Target: a mean nearest-neighbour distance of 2.4753 Å (within 0.0010 Å) for PtSnSe2S2 (Pm). The pressure is varied and each setting is calculated with PBE+D3(BJ) in VASP. The answer is limited to the computed settings, which are 0, 2, 4 and 8 GPa.

The first run, at 8 GPa, gives 2.4543 Å. The last result is too low. As pressure usually brings the atoms closer together, the next candidate is 2 GPa, whose run gives 2.4747 Å. The result meets the target of 2.4753 Å within the tolerance. The search is complete.